I look for the biaxial strain in the (0001) plane at which the in-plane stress of Hf3Se5S (R3) comes to -1.48 GPa, within 0.10 GPa, using optB88-vdW in CP2K. The available settings are -1, -0.5, +0.5 and +1 %, and I have no runs between them.

The run at +0.5 % comes first and gives 0.70 GPa.

So far the result is too high, and more stretching needs more tensile stress. I therefore tried -1 % next and got -1.48 GPa. This falls within the tolerance, so I ended the search.